The task is to locate the pressure for which the minimum direct gap of In5Cl9 (R-3c) equals 2.15 eV, with a tolerance of 0.03 eV. All runs use revTPSS in VASP 6.6.1. For the relaxation of the structures, which was done first, PBEsol was used. Runs can be carried out at 0, 1.5, 3 and 6 GPa, and at no other settings.

For the first run, at 0 GPa, the value obtained is 2.81 eV. Because the opening run at the extreme end of the range already produced a value above the target, the search could move in one direction only. At 3 GPa the result was 2.43 eV. According to a linear estimate from the last two runs, the target lies at about 5.2 GPa. A run at the nearest available setting, 6 GPa, gives 2.14 eV. This lies within the tolerance, and the search ends.

The following table collects every run described in this article, arranged in the sequence in which it was performed.

```
pressure (GPa)  minimum direct gap (eV)
0                                  2.81
3                                  2.43
6                                  2.14
```